For ZnSe (zinc blende), the question is which share of Zn replaced by Hg brings the volume per atom to 25.3 Å³, within 0.4 Å³. Runs with PBE in Quantum ESPRESSO settle it. For this question the available settings are 0, 25, 50, 75 and 100 %, and the answer must be drawn from among them.

A first calculation at 50 % yields 26.9 Å³. Since the value is too high and a single run gives no direction, a further run follows at 25 %. It gives 25.2 Å³. This lies within the tolerance of the target, so the search ends after two runs. An interpolation between the runs places the exact value of 25.3 Å³ at about 26.5 %.